This search determines the biaxial strain in the (0001) plane that brings the density of Zr5Hf2N7 (R-3m) to 9.238 g/cm³, within 0.010 g/cm³. Calculations use PBE and are performed in VASP 6.6.1. Runs are available only at the following settings: -2.25, -1.5, -0.75 and 0 %.

The initial calculation at 0 % yields 9.004 g/cm³. Because stretching a crystal usually lowers its density, and the value obtained so far is too low, the search moves to −0.75 %. This run gives 9.082 g/cm³. From a linear estimate the target lies at about −2.25 %. At −2.25 %, the nearest available setting, the value is 9.243 g/cm³. The tolerance is met. No further runs are made.

The following table lists the runs above in the order in which they were made.

```
strain (%)  density (g/cm³)
0                     9.004
−0.75                 9.082
−2.25                 9.243
```